Search over biaxial strain in the (100) plane for K3TaNb2O9 (Amm2). Target volume per atom: 13.5 Å³ within 0.1 Å³. Each run is an r2SCAN calculation in VASP. The choice is limited to 0, +1.5, +3 and +4.5 %. Runs at other settings are not possible.

First setting +4.5 %. The value comes out as 13.8 Å³. Stretching a crystal usually gives it more volume. The value so far is too high. So +1.5 % is tried next. It gives 13.2 Å³. By a straight line through the last two results, the target lies near +3.0 %. +3 % is the closest setting available. It yields 13.5 Å³. This is close enough. The search is complete after three runs.

Each run from the steps above is listed here. The order is the order of the runs.

```
strain (%)  volume per atom (Å³)
4.5                         13.8
1.5                         13.2
3                           13.5
```